Finding the share of Si replaced by Ge at which Si (diamond) reaches a target lattice parameter a

For Si (diamond), which share of Si replaced by Ge brings the lattice parameter a to 5.6630 Å, within 0.0080 Å? We calculate it with PET-OMat-S, using UPET 0.3.1. The settings we can actually compute are 0, 25, 62.5, 75 and 100 %, and no others.

Run one, at 0 %: 5.4668 Å. The first run used a setting at the end of the range. Its result was too low. Only settings on one side remain. The next run uses 62.5 %. It gives 5.6371 Å. A linear estimate through the last two runs points to about 72 %. We run the nearest setting, 75 %, and obtain 5.6773 Å. Between 62.5 % and 75 %, which are neighbours, the result passes through 5.6630 Å. Still, neither run is within the tolerance. We report 75 % as the closest, at 5.6773 Å. A straight line between the two points gives about 71 % for the target.

Laid out in one table, in the order they were done, the runs look like this:

```
share replaced (%)	a (Å)
0	5.4668
62.5	5.6371
75	5.6773
```